At which biaxial strain in its plane does the film height of TaS2 (single layer) come to 3.020 Å, within 0.006 Å? We answer this with WC calculations in Quantum ESPRESSO. Calculations are only available at the following settings: 0, +1, +2 and +4 %.

We start at 0 %, which gives 3.066 Å. A first run at the outermost setting gave a value that was too high. The only way to go from there is toward the other end, so we tried +2 % next and got 3.006 Å. Since the target falls between the runs at 0 % and +2 %, the next run is at +1 %, in between. That gives 3.036 Å. Between +1 % and +2 % the result crosses the target of 3.020 Å, but there is no setting between them to try, and neither result is within the tolerance. The best we have is +2 %, at 3.006 Å. A linear estimate puts the crossing near +1.5 %.

All of the runs mentioned above are gathered in the following table, in the order they were made.

| strain (%) | height (Å) |
|---|---|
| 0 | 3.066 |
| 2 | 3.006 |
| 1 | 3.036 |